Calculations with PBE0@PBE in GPAW search 11 films with (0001) faces that contain oxygen for an ionisation energy of 9.952 eV, within 0.100 eV, one candidate at a time. The crystal structures rest on a relaxation with PBEsol, carried out before the present calculations.

Previous calculations fix the band gap of every candidate. The table below gathers these results.

| candidate | crystal structure | film | band gap (eV) |
|---|---|---|---|
| Ga2O3(0001) | R-3c | 9.0 Å | 5.421 |
| Al2O3(0001) | R-3c | 13.0 Å | 7.345 |
| Y2O3(0001) | R-3c | 5.0 Å | 4.185 |
| MgGeO3(0001) | R-3 | 9.2 Å | 6.270 |
| GaInO3(0001) | R-3 | 4.7 Å | 3.689 |
| CO2(0001) | P3_121 | 7.7 Å | 8.427 |
| SnO2(0001) | P3_121 | 10.4 Å | 4.072 |
| AlGaO3(0001) | R-3 | 8.8 Å | 6.279 |
| In2O3(0001) | R-3c | 4.9 Å | 3.396 |
| Rh2O3(0001) | R-3c | 9.2 Å | 2.388 |
| Al3GaO6(0001) | – | 9 Å, Ga at the surface | 6.513 |

Among films with (0001) faces that contain oxygen, a larger band gap mostly goes with a higher ionisation energy, as earlier results show. The search uses this to pick candidates.

The search starts with Al3GaO6(0001), whose ionisation energy comes out at 8.102 eV.

To raise the result, the next candidate is CO2(0001), whose band gap of 8.427 eV is larger. It gives 11.032 eV.

From the last two results, a linear estimate places the target at a band gap of about 7.721 eV. We choose Al2O3(0001), whose band gap of 7.345 eV is nearest, and obtain 8.347 eV.

No untried candidate has a band gap between 7.345 eV and 8.427 eV, the range in which the results so far and the guiding rule place the wanted crystal. The search therefore ends here, after three runs. It comes closest to the target of 9.952 eV with CO2(0001), at 11.032 eV.